Determination of the pressure at which Ca2GeO4 (I4/mmm) attains a specified mean nearest-neighbour distance

Calculations with PBEsol in the unnamed code are used to establish the pressure that gives Ca2GeO4 (I4/mmm) a mean nearest-neighbour distance of 1.9279 Å, to within 0.0030 Å. The available settings are restricted to 0, 5, 10 and 15 GPa.

The initial run is carried out at 0 GPa and gives 1.9792 Å. The current value being too high, the next setting is taken on the side indicated by the fact that pressure usually brings the atoms closer together. At 5 GPa, 1.9596 Å is found.

A straight line through the last two runs reaches the target at about 13.1 GPa. The nearest available setting, 15 GPa, gives 1.9277 Å. The tolerance is met, and no further runs are needed. In all, three runs were made.